**Identification of a crystal with a given volume per atom among crystals that contain zinc**

The target is a volume per atom of 15.18 Å³, with a tolerance of 0.80 Å³, and the candidates are 15 crystals that contain zinc. Their volume per atom is calculated individually with PBE in VASP 6.6.1. The candidates are listed below with their mean atomic mass, which is known beforehand.

| candidate | mean atomic mass (u) |
|---|---|
| Zn5Te3Se2 (R3m) | 87 |
| Zn2CdHg2Te5 (Imm2) | 128 |
| RbKZn2F6 (Fm-3m) | 37 |
| TiZnCS (R3m) | 39 |
| Zn7HgTe7Se (Pm) | 102 |
| ZnSnH6 (Imma) | 24 |
| Ca8ZnCuO10 (R-3m) | 30 |
| CaZn2 (P6_3/mmc) | 57 |
| Zn5Cd2Te6S (R3m) | 96 |
| Mg2ZnO3 (P-3m1) | 27 |
| ZnAl2P2I2 (C2) | 62 |
| Ba2ZnSeO6 (Fm-3m) | 52 |
| Zn3Ga3Pt4 (P2/m) | 119 |
| Mg2ZnTe2S (P3m1) | 67 |
| ZnIn2Te4 (I-4) | 115 |

For crystals that contain zinc, previous calculations indicate that the volume per atom is mostly larger where the mean atomic mass is higher. The candidates are selected on this basis. Starting with Zn5Te3Se2, one obtains 27.14 Å³. The result exceeds the target. The next candidate is therefore RbKZn2F6, whose mean atomic mass is lower at 37 u. Its result is 14.43 Å³. With this result the search among the crystals is complete, after two runs.